Which biaxial strain in the (001) plane gives Mo2TeSe2S (P2_1/m) a density of 6.772 g/cm³, allowing 0.020 g/cm³? The answer comes from calculations with PBE+D3(BJ), run in VASP. Runs can only be done at -1.2, 0, +1.2 and +2.4 %. Nothing in between is available.

We start at 0 % and obtain 6.814 g/cm³. The value so far is too high. Since stretching a crystal usually lowers its density, the next run moves to +1.2 %, which gives 6.715 g/cm³. Settings 0 % and +1.2 % are neighbours, and their results enclose 6.772 g/cm³. Both miss the tolerance. The best available choice is 0 %, giving 6.814 g/cm³, while a straight line between the two results crosses the target at about +0.5 %.